Which of 9 lead-doped crystals that contain aluminium has a change in volume per atom of 2.37 %, within 0.10 %? We calculate the change in volume per atom one candidate at a time with PBEsol in VASP 6.6.1. For each candidate, the distance to the site's neighbours is known from earlier calculations:

<table>
<tr><th>candidate</th><th>crystal structure</th><th>defect</th><th>mean distance to neighbours (Å)</th></tr>
<tr><td>InAlN2</td><td>R3m</td><td>Pb-doped, cell of 28 atoms</td><td>2.318</td></tr>
<tr><td>Al2Ga3InN6</td><td>Pm</td><td>Pb-doped, cell of 24 atoms</td><td>2.217</td></tr>
<tr><td>AlInSbAs</td><td>R3m</td><td>Pb-doped, cell of 32 atoms</td><td>2.833</td></tr>
<tr><td>Al3CuAg</td><td>P3m1</td><td>Pb-doped, cell of 45 atoms</td><td>3.115</td></tr>
<tr><td>Li3AlGa2O6</td><td>C2/m</td><td>Pb-doped, cell of 48 atoms</td><td>2.387</td></tr>
<tr><td>Al8CuPt3</td><td>Cmmm</td><td>Pb-doped, cell of 24 atoms</td><td>2.666</td></tr>
<tr><td>Al3CoNiRu</td><td>P3m1</td><td>Pb-doped, cell of 36 atoms</td><td>2.757</td></tr>
<tr><td>AlGa5Sb2As4</td><td>Cm</td><td>Pb-doped, cell of 24 atoms</td><td>2.755</td></tr>
<tr><td>Al6Ga</td><td>R-3m</td><td>Pb-doped, cell of 28 atoms</td><td>2.959</td></tr>
</table>

Earlier results show a trend for lead-doped crystals that contain aluminium. A larger distance to the site's neighbours usually comes with a smaller change in volume per atom. We choose candidates with this in mind.

The search begins with Pb-doped Al2Ga3InN6. The result is 5.46 %. This is too high, so we pick a crystal with a larger distance to the site's neighbours: Pb-doped Al8CuPt3, at 2.666 Å. It gives 2.93 %. From the last two results, a straight line gives about 2.765 Å for the distance to the site's neighbours. We take Pb-doped Al3CoNiRu (2.757 Å) and get 2.50 %. Too high. Next is Pb-doped AlInSbAs, whose distance to the site's neighbours is larger, at 2.833 Å. The result is 1.18 %. No crystal was found. The wanted distance to the site's neighbours should fall between 2.757 Å and 2.833 Å, going by the results and the rule behind the search. None of the remaining candidates falls there. Pb-doped Al3CoNiRu came closest, with 2.50 %. The target was 2.37 %.